Sought is a crystal among 11 crystals of space group F-43m whose density lies within 0.40 g/cm³ of 3.72 g/cm³. Calculations use PET-OMat-S in UPET, one candidate after another.

The table gives the known mean atomic mass of the candidates:

```json
[
  {"candidate": "TiNiCuW", "mean atomic mass (u)": 88},
  {"candidate": "BaAlCuH6", "mean atomic mass (u)": 26},
  {"candidate": "ScAlCdCu", "mean atomic mass (u)": 62},
  {"candidate": "TiIrWMo", "mean atomic mass (u)": 130},
  {"candidate": "Li2AlAg", "mean atomic mass (u)": 37},
  {"candidate": "AlGaFe4O8", "mean atomic mass (u)": 32},
  {"candidate": "Au5Sn", "mean atomic mass (u)": 184},
  {"candidate": "SrCaHfTiO6", "mean atomic mass (u)": 45},
  {"candidate": "BeFeNiSi", "mean atomic mass (u)": 38},
  {"candidate": "K2InTl", "mean atomic mass (u)": 99},
  {"candidate": "AlMo4S8", "mean atomic mass (u)": 51}
]
```

Since earlier results for crystals of space group F-43m mostly pair a higher mean atomic mass with a higher density, this trend directs the search.

The search begins with TiNiCuW, which gives 10.66 g/cm³.

Too high. Next is BaAlCuH6, chosen for its lower mean atomic mass of 26 u, and it gives 3.62 g/cm³.

The search therefore ends here, after two runs, with the crystal that reaches 3.72 g/cm³.